The lattice parameter c of ZrSiS (P4/nmm) should come to 8.199 Å, within 0.005 Å. I searched for the share of Zr replaced by Hf that does this, using RPBE in Quantum ESPRESSO 7.5. We can only run it at 0, 25, 50, 75 and 100 %.

The first run, at 100 %, gave 8.175 Å. My first run was at an end of the range. The value came out too low. That leaves settings on one side only, so I moved to 50 %. It gives 8.218 Å.

A straight line through the two latest results hits the target near 72 %. The nearest setting is 75 %, and there the result was 8.202 Å. This lies within the tolerance of the target. The search took three runs.